We want the biaxial strain in the (100) plane at which SnO2 (rutile) has a mean nearest-neighbour distance of 2.0372 Å, within 0.0004 Å. The calculations for this are done with rigid-ion Morse in LAMMPS. The available settings are -3, -1.5, 0, +1.5 and +3 %, and runs can only be done at these values.

The first run, at +3 %, gives 2.0446 Å.

The current result is too high. We can use what we know, namely that stretching a crystal usually moves its atoms apart, to pick 0 % as the next setting. It gives 2.0393 Å.

Following a straight line through the last two runs, the target should be at about -1.2 %. So we try -1.5 %, the nearest available setting, and get 2.0371 Å.

Good, that lies within the tolerance of the target value. The search ends here.